For Mg4ZrTiO8 (C2/m), we look for the strain along [001] under uniaxial stress at which the mean nearest-neighbour distance equals 2.000 Å within 0.001 Å. Each run uses MACE-MPA-0+D3(BJ) in MACE. The setting must come from the list 0, +1.5, +3 and +4.5 %, as these are the only values at which a run is possible.

A first calculation at 0 % returns 1.997 Å. So far the value is too low. Given that stretching a crystal usually moves its atoms apart, the search turns to +3 %, where the calculation yields 2.003 Å. Drawing a straight line through the last two results, we expect the target at about +1.5 %. The nearest setting we can use is +1.5 %, which yields 2.000 Å. This lies within the tolerance, and the search ends after three runs.